The question addressed here was at which pressure the band gap of Sr2TiO4 (I4/mmm) would equal 4.200 eV to within 0.006 eV. It was answered with GLLB-SC calculations in GPAW. Prior to these calculations, the structures were relaxed with r2SCAN. The grid of settings comprised 0, 2, 6 and 8 GPa only.

The initial setting was 0 GPa, giving 4.099 eV. The starting run was made at the end of the available range, and its value was too low. Only settings on one side were left, and 2 GPa was tried next. It gave 4.134 eV. A linear estimate from the last two runs placed the target near 5.8 GPa, so the next run was made at 6 GPa, the closest available setting. It gave 4.200 eV. The value was within the tolerance, and the search was complete after three runs.